We want the strain along [0001] under uniaxial stress at which ZnO (wurtzite) has a minimum direct gap of 1.20 eV, within 0.01 eV. The calculations for this are done with r2SCAN in GPAW 26.7.0. The crystal structures themselves come from an earlier relaxation with PBE, a separate method. Only the settings -2, -1, 0, +1 and +2 % can be used for the runs, so we have to pick from this list.

We start at 0 % and get 1.16 eV. This value is below the target. With only one run, we cannot yet tell which direction helps, so we try +1 % next and get 1.14 eV.

The linear estimate from the last two runs is about -2.0 %. The closest setting we can use is -2 %, which gives 1.20 eV. That is close enough to the target of 1.20 eV, so the search stops here after three runs.